**Finding the pressure that gives InBN2 (P-4m2) the wanted lattice parameter c**

The goal is a lattice parameter c of 4.655 Å for InBN2 (P-4m2), with a tolerance of 0.001 Å, and the setting we vary is the pressure. Each run is a PBEsol calculation in ABINIT. We can only run the calculation at a fixed set of settings, namely 0, 1.5, 3 and 4.5 GPa.

Our first setting is 0 GPa, and it gives 4.657 Å. The value so far is too high. We know that pressure usually shortens the lattice parameters, so the next setting should lie on the side that corrects this. That points to 1.5 GPa, which gives 4.650 Å. The search stops with no setting found. The two neighbours 0 GPa and 1.5 GPa bracket the target, 4.655 Å, but both results are outside the tolerance. We report 0 GPa as the closest, at 4.657 Å, and note that a straight line between the two results reaches the target at about 0.4 GPa.